**Finding the biaxial strain in the (0001) plane that gives MoS2 (P6_3/mmc) the wanted mean nearest-neighbour distance**

At which biaxial strain in the (0001) plane does the mean nearest-neighbour distance of MoS2 (P6_3/mmc) reach 2.416 Å, within 0.001 Å? To answer this, we ran PBE+D3(BJ) calculations in the unnamed code. We only have calculations at 0, +0.75, +1.5 and +2.25 %, so those are the settings to choose from.

We start at 0 %, which gives 2.400 Å. The value so far is too low. Since stretching a crystal usually moves its atoms apart, the next setting to try is +1.5 %, which gives 2.410 Å. The last two points, joined by a straight line, hit the target at about +2.40 %. At +2.25 %, the nearest setting on offer, the result is 2.416 Å. That counts as a match for the target, and the search ends here after three runs.